Calculations with PBEsol, performed in GPAW, are used to determine the biaxial strain in the (0001) plane at which the density of InCuO2 (P6_3/mmc) equals 6.58 g/cm³ to within 0.02 g/cm³. Within this study, a crystal can be evaluated at -3.6, -2.4, -1.2 and 0 % only.

The first run, at 0 %, gives 6.40 g/cm³. So far the value is too low. It is known that stretching a crystal usually lowers its density. The search therefore moves to −1.2 %, and the result is 6.51 g/cm³.

A linear estimate from the two latest runs gives approximately −2.0 %. The nearest available setting is −2.4 %, where the result is 6.62 g/cm³. The search ends without a setting that satisfies the tolerance. Between the neighbouring settings −2.4 % and −1.2 % the result passes the target of 6.58 g/cm³, but neither is close enough. The best available is −2.4 %, at 6.62 g/cm³. Linear interpolation places the target at about −2.0 %.